# Screening films with (010) faces by ionisation energy

This search goes through 8 films with (010) faces to find one with an ionisation energy of 5.9 eV within 0.1 eV. Candidates are calculated one by one using PBEsol in SIESTA. Before running these calculations, we relaxed all structures with LDA.

For each candidate, the band gap is known from previous calculations:

| candidate | crystal structure | film | band gap (eV) |
|---|---|---|---|
| YTaO4(010) | P2/c | 10.7 Å | 4.197 |
| Ge5Te4S(010) | Cm | 4.1 Å | 0.533 |
| Pb2SeS(010) | C2/m | 4.2 Å | 1.624 |
| Si2GeN4(010) | P2_1/m | 5.9 Å | 1.600 |
| AlGa4As5(010) | Cm | 4.0 Å | 1.663 |
| Sc2GeTe3Se(010) | Imm2 | 8.6 Å | 0.194 |
| LaYSc2O6(010) | Cm | 3.4 Å | 3.083 |
| MgZn2S3(010) | Cc | 17.2 Å | 2.902 |

Among films with (010) faces, a larger band gap mostly goes with a higher ionisation energy, according to earlier results. That helps us decide which candidate to try.

1. Our first candidate, AlGa4As5(010), gives an ionisation energy of 5.3 eV.
2. The value is below the target, so we go to a larger band gap. MgZn2S3(010), with 2.902 eV, gives 5.9 eV.

This is the one we were looking for, found after two runs.